Matching a given degree of spin polarisation near the Fermi level among crystals of space group P-6m2 that contain copper

This section searches 10 crystals of space group P-6m2 that contain copper for one whose degree of spin polarisation near the Fermi level is 65 %, within 1 %. Each candidate is calculated separately with PBEsol in GPAW. The table below lists the volume per atom of each candidate as obtained in earlier calculations.

```
candidate   volume per atom (Å³)
Co3NiCu3Ag                 11.65
Co3NiCu3Hg                 12.02
Mn2CoCuGe2                 12.18
LaNi4Cu                    13.96
CoCu2Sn                    15.45
Ni3Cu                      10.66
Co2NiCu                    10.72
InCo3NiCu3                 11.95
ZnCo3NiCu3                 11.09
Co3Cu                      10.68
```

Earlier results for crystals of space group P-6m2 that contain copper show that a larger volume per atom mostly goes with a lower degree of spin polarisation near the Fermi level. This tendency guided the choice of candidates.

The search begins with LaNi4Cu, which gives 32 %.

The result lies below the target, so ZnCo3NiCu3, whose volume per atom is smaller at 11.09 Å³, is calculated next. It yields 53 %.

The value falls short of the target. The next candidate therefore has a smaller volume per atom: Ni3Cu, at 10.66 Å³, which gives 75 %.

From the last two results, a linear estimate gives a volume per atom of roughly 10.86 Å³. The nearest remaining candidate, Co2NiCu, has 10.72 Å³ and gives 63 %.

This result is too low, so a crystal with a smaller volume per atom is taken next: Co3Cu, with 10.68 Å³. It gives 65 %.

This crystal is therefore the one sought.